We look for a crystal with an ionisation energy of 6.012 eV, give or take 0.060 eV, among 9 films with (11-20) faces. The ionisation energy is computed for one candidate after another, with PBEsol in VASP.

Below is the band gap of each candidate, as found in earlier calculations.

\begin{tabular}{lrrr}
\hline
candidate & crystal structure & film & band gap (eV) \\
\hline
TiSiC2(11-20) & P6\_3mc & 6.3 Å & 0.698 \\
B2PN(11-20) & R3m & 5.8 Å & 1.087 \\
Ga5AsP4(11-20) & R3m & 7.8 Å & 1.062 \\
ZnCd3Se4(11-20) & P3m1 & 10.5 Å & 1.455 \\
K4PdPt(11-20) & R-3m & 10.7 Å & 0.909 \\
AgHF2(11-20) & R-3m & 7.4 Å & 1.838 \\
SiGe2(11-20) & P3m1 & 5.9 Å, H-capped & 1.435 \\
CdSnTeSe(11-20) & R3m & 6.4 Å & 1.284 \\
Ga2In2SbAsP2(11-20) & – & 8 Å, Sb at the surface & 1.253 \\
\hline
\end{tabular}

To pick the next candidate, it helps that in earlier results for films with (11-20) faces, those with a larger band gap mostly had a higher ionisation energy.

First up is TiSiC2(11-20), with an ionisation energy of 4.227 eV.

That is too low, so a crystal with a larger band gap is next: SiGe2(11-20), whose band gap is 1.435 eV. It gives 4.646 eV.

Below the target. AgHF2(11-20) has a larger band gap, 1.838 eV, and gives 6.006 eV.

This crystal meets the requirement, which finishes the search after three runs.